This search finds the biaxial strain in the (0001) plane for which YOs2 (P6_3/mmc) reaches a mean nearest-neighbour distance of 2.689 Å, with a tolerance of 0.004 Å. Runs use LDA in VASP. Runs are possible only at -4.5, -3, -1.5 and 0 %.

The first run, at 0 %, gives 2.744 Å.

The current value is too high, and stretching a crystal usually moves its atoms apart. The search therefore moves to -3 %. The result there is 2.690 Å. The target is met within the tolerance, which ends the search.